Finding the strain along [100] under uniaxial stress that gives MoAsP (Cm) the wanted mean nearest-neighbour distance

I want to know at which strain along [100] under uniaxial stress the mean nearest-neighbour distance of MoAsP (Cm) comes to 2.4561 Å, within 0.0009 Å. To find out, I run r2SCAN calculations in VASP 6.6.1. The settings at which I am able to carry out runs are 0, +0.8, +1.6 and +2.4 %.

At +0.8 % the calculation gives 2.4629 Å. My result is too high at this point. Since stretching a crystal usually moves its atoms apart, the next setting should be 0 %. It gives 2.4565 Å. That is close enough to the target of 2.4561 Å, and I stop after two runs.